This section searches for the thickness of a film with (100) faces that gives Si2CN4 (Aea2) a band gap of 5.880 eV, with a tolerance of 0.004 eV. All runs use PBE0@PBE, as implemented in GPAW 26.7.0. The crystal structures were relaxed beforehand with PBE. Calculations are available only at 5.5, 8.3, 11.1 and 13.8 Å.

A first calculation at 8.3 Å gives 5.767 eV.
This falls short of the target. A second run at 5.5 Å is needed to find the direction, and it gives 5.674 eV.
The last step went in the wrong direction, so the next run is at 13.8 Å, on the other side. It gives 5.882 eV.
This meets the target of 5.880 eV within the tolerance, and no further runs are needed.